Among 17 crystals that contain germanium, we look for one that reaches a minimum direct gap of 2.30 eV, within 0.10 eV, calculating each candidate with r2SCAN in GPAW.

We know the volume per atom of each candidate from earlier calculations, and the table shows these values.

| candidate | structure | volume per atom (Å³) |
|---|---|---|
| SiGeO4 | P312 | 16.52 |
| SiGeSn2Se4S4 | C2 | 27.90 |
| SiGe3O8 | R-3 | 8.30 |
| Si2GeC5 | Cm | 9.53 |
| Si7Ge | Amm2 | 20.52 |
| Si2GeC | I-42d | 14.99 |
| ZnAg2GeSe2S2 | Fmm2 | 23.09 |
| GeSnSeS3 | Ima2 | 22.57 |
| Si5GeSn2 | Cmm2 | 23.75 |
| CsGeIBr2 | P4/mmm | 36.68 |
| HfGe | zinc blende | 28.03 |
| SiGe3O8 | P2/m | 8.96 |
| GeTe | P6_3/mmc | 33.22 |
| ZnGeAs2 | I-42d | 22.47 |
| ZnAg2GeS4 | I-42m | 21.46 |
| Ge2PbTe3 | Immm | 29.25 |
| Si3Ge5 | Pm | 21.79 |

To choose among the candidates, the search uses what earlier results show for crystals that contain germanium, namely that a larger volume per atom mostly comes with a smaller minimum direct gap. Starting with Si2GeC5, we find a minimum direct gap of 2.05 eV. A smaller volume per atom should raise the value, so we try SiGe3O8 (R-3) (8.30 Å³) and find 2.37 eV. This value meets the target of 2.30 eV, so the search has found its crystal.